**Adjusting the pressure to obtain the required band gap in PbSb2O6 (P-31m)**

For PbSb2O6 (P-31m), the pressure is sought at which the band gap equals 3.242 eV within 0.009 eV. The search uses HSE06@PBE as implemented in GPAW. The crystal structures were relaxed beforehand with r2SCAN, a different method from the one used for the values here. It should be borne in mind that the workflow permits runs at 0, 2.5, 5 and 7.5 GPa alone.

Starting at 5 GPa yields 3.117 eV.

The value is too low. With only one point there is no indication of direction, so a second run follows at 0 GPa, giving 3.242 eV. The result is within tolerance, which concludes the search.